At which biaxial strain in the (001) plane does Nb2MoO8 (Cmm2) have a density of 4.365 g/cm³, within 0.010 g/cm³? This is determined with WC calculations in SIESTA 5.4.2. Calculations can be set up at 0, +1, +2 and +3 % and at no other settings.

Starting at 0 % gives 4.434 g/cm³. Stretching a crystal usually lowers its density. As the value is too high, +1 % is the next setting to try. It gives 4.367 g/cm³. With this result inside the tolerance, the search ends. It took two runs.